The question is at what pressure the volume per atom of CuAsBr4 (C2/m) equals 25.981 Å³, give or take 0.200 Å³. Each run is a MACE-MPA-0+D3(BJ) calculation in MACE. The choice is limited to 0, 0.5, 1 and 1.5 GPa. Settings in between can't be run.

The search begins at 0 GPa, with a result of 26.456 Å³. The value so far is too high. Since pressure lowers the volume per atom, the next setting to try is 0.5 GPa. It gives 25.532 Å³. Between 0 GPa and 0.5 GPa there are no other settings, and the target of 25.981 Å³ lies between their results. Neither result is within the tolerance, so no setting fits. The best we have is 0.5 GPa, giving 25.532 Å³. A linear estimate places the target near 0.26 GPa.